### Search for a target minimum direct gap among crystals that contain phosphorus

Question: which of the 12 crystals that contain phosphorus has a minimum direct gap of 0.60 eV, within 0.08 eV? I calculate the minimum direct gap with LDA in SIESTA 5.4.2, one candidate at a time. I did not relax the structures with the method used for these numbers. They were relaxed with PBE first. For all candidates the mean atomic mass is known beforehand, as listed here:

```
candidate            mean atomic mass (u)
Al3PN2 (Cmc2_1)                     23.32
GaIn2P3 (I-4m2)                     65.38
Li5TiP3 (C2/c)                      19.50
Al2GaInP4 (Pm)                      45.30
Li5ZrP3 (C2/c)                      24.32
FeP2 (Pnnm)                         39.26
GaP (R-3m)                          50.35
LiPC2O6 (R32)                       15.79
AlGaTlP3 (Imm2)                     65.67
AlGaIn2P4 (R3m)                     56.28
AlGaIn4P6 (Pm)                      61.82
Li3PSe2S2 (P-42_1m)                 34.23
```

Among crystals that contain phosphorus, a higher mean atomic mass has mostly gone with a smaller minimum direct gap in earlier results, so I let the mean atomic mass guide my choice. Run 1 is Li5TiP3, giving 0.77 eV. Too high, so next a crystal with a higher mean atomic mass: Al3PN2, at 23.32 u. It gives 2.49 eV. For Al3PN2 the value went the wrong way despite its mean atomic mass, so the rule of thumb does not hold every time. The search continues. Since the value is too high, I pick AlGaTlP3, whose mean atomic mass is higher at 65.67 u. Result: 0.62 eV. This crystal meets the target of 0.60 eV, and the search is over.